**The transverse strain of TaMoN (P4/nmm) as a function of strain along [100] under uniaxial stress**

Using VASP with PBE, we search for the strain along [100] under uniaxial stress giving TaMoN (P4/nmm) a transverse strain of 0.25 %, within 0.04 %. Runs can only be done at -1.6, -0.8, +0.8 and +1.6 %.

At +0.8 %, the first result is −0.22 %. It is known that a crystal that is stretched in one direction usually shrinks across it. As the current value is too low, the search moves to −1.6 % and obtains 0.45 %. Drawing a straight line through the last two points puts the target near −0.88 %. We run the closest available setting, −0.8 %, and get 0.22 %. That is close enough to the target of 0.25 %, and the search stops here.

All runs, in the sequence in which they were carried out, are collected here.

| strain (%) | transverse strain (%) |
|---|---|
| 0.8 | −0.22 |
| −1.6 | 0.45 |
| −0.8 | 0.22 |